## Looking for the right mean nearest-neighbour distance among crystals that contain oxygen

Here the goal is a mean nearest-neighbour distance of 1.949 Å, to within 0.020 Å, and the candidates are 14 crystals that contain oxygen. Using r2SCAN in VASP 6.6.1, we calculate them one at a time. Each candidate's mean atomic mass is known in advance, as the table shows:

| candidate | structure | mean atomic mass (u) |
|---|---|---|
| Y2O3 | Pnma | 45 |
| BiO2 | P4_2/mnm | 80 |
| ScNb2AlO8 | C222 | 32 |
| KAlO2 | Fd-3m | 25 |
| SiSn3O8 | R-3 | 43 |
| MgZn2O3 | I-4m2 | 34 |
| ZnO | zinc blende | 41 |
| NbVO4 | P-42_1m | 35 |
| TiSn2O6 | C2 | 42 |
| MgGa2O4 | I4/mmm | 33 |
| V2MoO8 | Cmm2 | 30 |
| HfTiSi2O8 | P2 | 34 |
| NaLaHf2O6 | Imm2 | 61 |
| SiPb6O8 | F-43m | 93 |

For crystals that contain oxygen, earlier results show that mean atomic mass and mean nearest-neighbour distance tend to rise together: a higher mean atomic mass mostly means a larger mean nearest-neighbour distance. We use this to pick the next candidate.

ZnO goes first, and its mean nearest-neighbour distance comes out at 1.976 Å. That is too high, so the next pick has a lower mean atomic mass: NbVO4, at 35 u. It gives 1.962 Å. This crystal fits the target of 1.949 Å, and the search ends here.